### Finding the biaxial strain in the (0001) plane at which SiC2 (P-3m1) reaches a target mean nearest-neighbour distance

The task is to tune the biaxial strain in the (0001) plane for SiC2 (P-3m1) until its mean nearest-neighbour distance is 1.629 Å, give or take 0.001 Å. Each run is a PBEsol calculation in VASP. The setting is limited to a fixed set. It can take -1, -0.5, 0, +0.5 and +1 %, and nothing in between.

The search begins at +0.5 %, where the value is 1.634 Å. We try -0.5 % next, because the value is too high and stretching a crystal usually moves its atoms apart. The run gives 1.629 Å. This meets the target of 1.629 Å. The search took two runs.